# Selecting from crystals that contain yttrium by band gap

Using r2SCAN in GPAW, we calculate the band gap of 12 crystals that contain yttrium one at a time until one reaches 2.31 eV, within 0.20 eV. The mean atomic mass is already known for every candidate and is listed below:

```json
[
  {"candidate": "La2Y2N3F3", "structure": "Pm", "mean atomic mass (u)": 55.5},
  {"candidate": "LuYAuOs", "structure": "F-43m", "mean atomic mass (u)": 162.8},
  {"candidate": "LaYH6O6", "structure": "P-6", "mean atomic mass (u)": 23.6},
  {"candidate": "LuYZrTa", "structure": "Pmm2", "mean atomic mass (u)": 134.0},
  {"candidate": "YZnSiN3", "structure": "Cc", "mean atomic mass (u)": 37.4},
  {"candidate": "Y2AlIn3N6", "structure": "Cm", "mean atomic mass (u)": 52.8},
  {"candidate": "YNbV5Sn6", "structure": "Cmm2", "mean atomic mass (u)": 88.4},
  {"candidate": "YSc4Al2N7", "structure": "Cm", "mean atomic mass (u)": 30.1},
  {"candidate": "Y3GaC", "structure": "Pm-3m", "mean atomic mass (u)": 69.7},
  {"candidate": "YGaPt", "structure": "P-62m", "mean atomic mass (u)": 117.9},
  {"candidate": "YAl3O6", "structure": "C2/m", "mean atomic mass (u)": 26.6},
  {"candidate": "YSc5N6", "structure": "P-3m1", "mean atomic mass (u)": 33.1}
]
```

To decide which candidate to try, we rely on earlier results for crystals that contain yttrium, in which those with a higher mean atomic mass mostly have a smaller band gap.

Beginning with YAl3O6, we find a band gap of 5.36 eV.

Since the result is above the target, we turn to a crystal with a higher mean atomic mass, namely YGaPt (117.9 u). It gives 0.00 eV.

The linear estimate from the last two results is a mean atomic mass of roughly 78.6 u. Among those left, Y3GaC, at 69.7 u, is nearest, and its calculation gives 0.00 eV.

The result is too low, so we pick YSc5N6, which has a lower mean atomic mass of 33.1 u. Its calculation gives 0.35 eV.

The value is too low. A lower mean atomic mass should help, so we take YSc4Al2N7, whose mean atomic mass is 30.1 u, and obtain 0.86 eV.

After five runs, the search stops without finding the crystal it was meant to find. The rule behind the search and the values obtained so far place the wanted mean atomic mass between 26.6 u and 30.1 u, but no remaining candidate has a mean atomic mass in that range. Of the crystals computed, YSc4Al2N7 came closest, with 0.86 eV.